Finding a wanted maximum zone-centre phonon frequency without LO shift among crystals that contain lanthanum

I used SevenNet-l3i5 in SevenNet to find which of 10 crystals that contain lanthanum reaches a maximum zone-centre phonon frequency without LO shift of 342.01 cm⁻¹. The tolerance was 20.00 cm⁻¹, and each run covered one candidate.

Earlier calculations give the bulk modulus of each candidate. Here they are:

```
candidate         structure  bulk modulus (GPa)
LaAl2BiO6            P4/mmm                 205
La2YAlO6                R-3                 142
LaAlAu             P6_3/mmc                  61
LaScAl2O6             Fm-3m                 205
LaFeSe3    cubic perovskite                  70
LaAlSe3    cubic perovskite                  77
KLaTa2O6             P4/mmm                 183
La2ScO2              I4/mmm                  34
La2MnSiO6               P-1                 158
LaMg7                P4/mmm                  35
```

Earlier results tell us something about crystals that contain lanthanum. When the bulk modulus is higher, the maximum zone-centre phonon frequency without LO shift is mostly higher too. I relied on that.

1. The search began with La2MnSiO6. That gives 712.57 cm⁻¹.
2. That is too high. So the next candidate has a lower bulk modulus: LaAlAu, at 61 GPa. It gives 227.08 cm⁻¹.
3. Joining the last two results with a straight line, the target falls at a bulk modulus of about 84 GPa. Of the remaining crystals, LaAlSe3 is closest, at 77 GPa. It gives 345.14 cm⁻¹.

So this is the crystal that meets 342.01 cm⁻¹.